### Selecting from crystals that contain cobalt by density

The aim is to find, among 11 crystals that contain cobalt, a crystal whose density is 9.75 g/cm³ to within 0.20 g/cm³. The density was computed with PET-MAD-S 1.6 in UPET, one candidate at a time.

The mean atomic mass of every candidate is known in advance and is listed below.

| candidate | mean atomic mass (u) |
|---|---|
| GaCo (CsCl type) | 64.3 |
| CoNi3Si8 (R-3m) | 38.3 |
| CoNiSi2 (P2_1) | 43.4 |
| Co2AsP (Pmc2_1) | 55.9 |
| CoIrGe (P6_3/mmc) | 107.9 |
| MnCo (WC type) | 56.9 |
| CoBiTe (P2/m) | 131.8 |
| Ti4Co7Ge6 (Im-3m) | 61.2 |
| NbCoAgRh (Pmmm) | 90.7 |
| Co2Ni2As3P (Pmm2) | 61.4 |
| InCo2Sb (P2_1) | 88.6 |

Among crystals that contain cobalt, a higher mean atomic mass mostly goes with a higher density, according to earlier results. This guides which candidate to try next.

The search begins with Ti4Co7Ge6. Its density is 7.90 g/cm³.

This is below the target, so we turned to InCo2Sb, whose mean atomic mass of 88.6 u is higher. Its result is 9.61 g/cm³.

This crystal therefore meets the requirement, and no further candidates need to be calculated.